Using PBE in SIESTA, the density of states near the Fermi level of 12 crystals that contain tantalum is calculated one candidate at a time until one lies within 0.040 states/eV per atom of 0.468 states/eV per atom. The table below lists the mean nearest-neighbour distance of each candidate from earlier calculations.

| candidate | mean nearest-neighbour distance (Å) |
|---|---|
| TaP (WC type) | 2.5433 |
| TaNbC2 (P-3m1) | 2.2416 |
| TaCo3 (Cu3Au type) | 2.5679 |
| HfTaC2 (P-6m2) | 2.2645 |
| TaN (NiAs type) | 2.2226 |
| TaCo (CsCl type) | 2.6690 |
| TaRu3W4 (P4/mmm) | 2.7364 |
| TaSi2 (P6_422) | 2.5872 |
| TaVO4 (Cmmm) | 1.9988 |
| TaMo3 (Cmmm) | 2.7335 |
| TiTaAlRu (P4mm) | 2.7200 |
| Ca2TaBiO6 (P4/mmm) | 2.2250 |

Since earlier results for crystals that contain tantalum mostly pair a larger mean nearest-neighbour distance with a higher density of states near the Fermi level, the candidates are chosen accordingly.

1. The first candidate is TaRu3W4, with a density of states near the Fermi level of 0.929 states/eV per atom.
2. This is too high, so a crystal with a smaller mean nearest-neighbour distance is next: HfTaC2, with a mean nearest-neighbour distance of 2.2645 Å. It gives 0.533 states/eV per atom.
3. From a straight line through the two latest results, the target corresponds to a mean nearest-neighbour distance of roughly 2.1870 Å. Among the remaining crystals, TaN (2.2226 Å) is closest. Its result is 0.172 states/eV per atom.
4. The value is too low, so we turn to TaNbC2, whose mean nearest-neighbour distance is larger at 2.2416 Å. Its result is 0.444 states/eV per atom.

This crystal satisfies the tolerance and is the one looked for, and the search concludes after four runs.